### Screening point defects in crystals that contain nitrogen for a chosen value of defect formation energy

Using r2SCAN in the unnamed plane-wave code, we calculate the defect formation energy of 16 point defects in crystals that contain nitrogen one at a time until one reaches 6.074 eV, within 0.200 eV.

Earlier calculations provide the outward shift of the neighbours for each of the candidates, which we collect in the table below.

| candidate | crystal structure | defect | mean outward shift of neighbours (Å) |
|---|---|---|---|
| ZrTi2N3 | I4/mmm | Ti-on-Zr antisite, cell of 30 atoms | -0.06 |
| WMo3N4 | P-3m1 | Mo vacancy (site 2 of 2), cell of 31 atoms | 0.00 |
| AlGaIn2N4 | P3m1 | In vacancy (site 1 of 2), cell of 31 atoms | 0.12 |
| Zr2HfTi2N5 | Cm | Ti-on-Zr antisite (site 2 of 2), cell of 30 atoms | -0.05 |
| NbMoN2 | P-6m2 | Nb vacancy, cell of 47 atoms | 0.08 |
| Si3Ge3N8 | Cc | Si-on-Ge antisite (site 1 of 3), cell of 28 atoms | -0.08 |
| Ti2CN | Pmmn | C vacancy, cell of 31 atoms | 0.11 |
| In5As4N | R3m | As vacancy (site 4 of 4), cell of 29 atoms | -0.20 |
| NbN | WC type | Nb vacancy, cell of 53 atoms | 0.11 |
| Zr3InN2 | P6_3/mmc | N vacancy, cell of 35 atoms | 0.07 |
| ZrHf2N4 | Cmcm | Hf-on-Zr antisite, cell of 42 atoms | -0.01 |
| Hf2Ti4C3N3 | Cm | Ti-on-Hf antisite (next to 4 C and 2 N), cell of 24 atoms | -0.04 |
| Zr4CN3 | C2/m | C-on-N antisite (site 2 of 2), cell of 32 atoms | 0.00 |
| TiTaNb2N4 | P3m1 | N vacancy (next to 3 Ta and 3 Ti), +1.5% biaxial strain in the (0001) plane, cell of 31 atoms | 0.01 |
| Hf2AlN | P6_3/mmc | Al-on-Hf antisite, cell of 32 atoms | -0.09 |
| ScAl3N4 | Pm-3m | Al vacancy, cell of 31 atoms | 0.17 |

Earlier results for point defects in crystals that contain nitrogen show that those with a larger outward shift of the neighbours mostly have a higher defect formation energy, and we use this to guide the choice of the next candidate.

We start with the Ti-on-Zr antisite in Zr2HfTi2N5 and obtain a defect formation energy of 0.111 eV. The value is too low. A larger outward shift of the neighbours should help, so we take the Al vacancy in ScAl3N4, whose outward shift of the neighbours is 0.17 Å, and obtain 7.387 eV. A straight line through the last two results puts the target at an outward shift of the neighbours of about 0.13 Å. Of the candidates left, the In vacancy in AlGaIn2N4 comes nearest with 0.12 Å, and it gives 6.021 eV. We have therefore found the crystal in question and can stop here.